# A worked example: screening crystals that contain titanium by maximum zone-centre phonon frequency without LO shift

Among 11 crystals that contain titanium, we look for one whose maximum zone-centre phonon frequency without LO shift comes to 414.1 cm⁻¹, allowing 30.0 cm⁻¹ either way. We calculate the maximum zone-centre phonon frequency without LO shift with PET-OMAD-S in UPET, one crystal at a time.

The following table gives one value per candidate: its mean nearest-neighbour distance, as found in earlier calculations.

```
candidate          mean nearest-neighbour distance (Å)
ZrTi4Nb3N8 (R3m)                                 2.136
Ti7TaSiC3 (Cm)                                   2.125
TiMo7 (P2/m)                                     2.693
HfTiSi4N8 (Pm)                                   1.767
TiWO5 (I4mm)                                     1.849
Ti2Al5W (P4/mmm)                                 2.734
TiH (P4_2/mmc)                                   1.851
TiTaSi (P3m1)                                    2.699
Hf2TiMoSi4 (Pmmm)                                2.571
Ti2VCN2 (P3m1)                                   2.072
Ti3V3GaGe (R3)                                   2.486
```

Earlier calculations on crystals that contain titanium show a trend that guides our choice: crystals of this kind with a larger mean nearest-neighbour distance mostly have a lower maximum zone-centre phonon frequency without LO shift. Our first choice is HfTiSi4N8, and the calculation gives 1035.9 cm⁻¹. Since the value exceeds the target, the next candidate should have a larger mean nearest-neighbour distance. The calculation for Ti3V3GaGe, whose mean nearest-neighbour distance is 2.486 Å, gives 270.0 cm⁻¹. Too low, so next comes ZrTi4Nb3N8 with a smaller mean nearest-neighbour distance of 2.136 Å, giving 613.4 cm⁻¹. The search has now run its course without finding the crystal it was looking for. Based on the results and the rule we followed, the mean nearest-neighbour distance of that crystal should lie between 2.136 Å and 2.486 Å. The remaining candidates all lie outside this range. For reference, the closest result was that of Ti3V3GaGe, at 270.0 cm⁻¹.